A bulk modulus of 52.5 GPa, to within 3.0 GPa, is the aim of a search among 11 crystals that contain gallium. Candidates are calculated one at a time with MACE-MPA-0 in MACE. The mean nearest-neighbour distance of each candidate is known from earlier calculations and is listed below.

\begin{tabular}{lrr}
\hline
candidate & structure & mean nearest-neighbour distance (Å) \\
\hline
Ga2InSbAs2 & I-4m2 & 2.58 \\
LiGaTe2 & R3m & 2.63 \\
Al7GaNi4 & R3m & 2.45 \\
Li3AlGaInO6 & Cm & 2.01 \\
GaIn2Te3 & C2/m & 3.06 \\
Al5GaP3N3 & P3m1 & 2.05 \\
Ga2InBSb4 & P3m1 & 2.56 \\
AlGa7Pt4 & P-43m & 2.59 \\
Ga2SiO5 & Pnma & 1.72 \\
Al2Ga3SbP4 & R3m & 2.40 \\
Al4Ga4AsP3N4 & R3m & 2.06 \\
\hline
\end{tabular}

Earlier results for crystals that contain gallium show that a larger mean nearest-neighbour distance mostly goes with a lower bulk modulus. This is used to guide the choice. As the first candidate, Al4Ga4AsP3N4 is calculated, and its bulk modulus comes out as 89.4 GPa. This is too high, so a crystal with a larger mean nearest-neighbour distance is taken next: Al7GaNi4, with 2.45 Å. It gives 106.2 GPa. Against the rule of thumb, the result for Al7GaNi4 lies further from the target, so other factors besides the mean nearest-neighbour distance must play a role. The search continues. As the value is too high, LiGaTe2 is calculated next, its mean nearest-neighbour distance being larger at 2.63 Å. The result is 26.7 GPa. With a straight line through the last two results, the target is placed at a mean nearest-neighbour distance of about 2.57 Å. Of the candidates left, Ga2InBSb4 is nearest, at 2.56 Å, and the result is 51.8 GPa. The target value of 52.5 GPa is reached with this crystal, after four runs in total.